Target minimum direct gap for SrZrSnPbO6 (P4/mmm): search over pressure

The aim is to find the pressure at which the minimum direct gap of SrZrSnPbO6 (P4/mmm) reaches 4.184 eV, within 0.020 eV. This is determined by calculations with HSE06@PBE in GPAW. Prior to these calculations, the structures were relaxed with PBEsol. Calculations are available only at the following settings: 0, 2.5, 5 and 7.5 GPa.

The search starts at 0 GPa, with a result of 4.021 eV. The first run used the extreme setting at one end of the available range, and its value was already too low. Only settings on one side of it could therefore raise the value, and the next run used 5 GPa, which gave 4.340 eV. The linear estimate from the last two runs is about 2.6 GPa. The run is made at 2.5 GPa, the nearest available setting, and gives 4.187 eV. This is within the tolerance, and the search was stopped after three runs.